# Finding the biaxial strain in the (100) plane that gives Ag3Sn (Pmmn) the density we want

This example shows how to search for the biaxial strain in the (100) plane that brings the density of Ag3Sn (Pmmn) to 9.870 g/cm³, within 0.010 g/cm³. Each run is an r2SCAN calculation in the unnamed code. Runs are possible at -2, -1, 0, +1 and +2 %, and at no other settings in between or beyond these.

We begin at +1 %, which gives 9.664 g/cm³. With the value currently too low, we can use the fact that stretching a crystal usually lowers its density. This points us to 0 %, which gives 9.754 g/cm³. If we draw a straight line through the last two results, it meets the target at roughly -1.3 %. We therefore run at -1 %, the closest available setting, and get 9.839 g/cm³. Since the last step did not go far enough, we carry on in the same direction to -2 % and obtain 9.914 g/cm³. The settings -2 % and -1 % are neighbours, and the target of 9.870 g/cm³ lies between their results, but neither result is within the tolerance. The closest is -1 %, with 9.839 g/cm³. A straight line between the two results would reach the target at about -1.4 %.

The table below lists every run described above, in the order in which they were carried out.

```
strain (%)  density (g/cm³)
1                     9.664
0                     9.754
-1                    9.839
-2                    9.914
```